The aim here is to find at which biaxial strain in the (001) plane the strain normal to the plane of ZrHf2NbO8 (Pmm2) comes to -0.887 %, within 0.100 %. I answer this with PET-OMAD-S calculations in UPET. Calculations can be carried out only at the following settings: -2, -1, +1 and +2 %.

I started the search at +1 %, which gave -0.486 %. It is known that a crystal that is stretched in a plane usually gets thinner across it. As my value so far was too high, I moved to +2 %, where the calculation gave -0.901 %. The result agrees with the target within the tolerance, and the search was complete after two runs. From the runs performed, I estimate that exactly -0.887 % corresponds to about +1.97 %.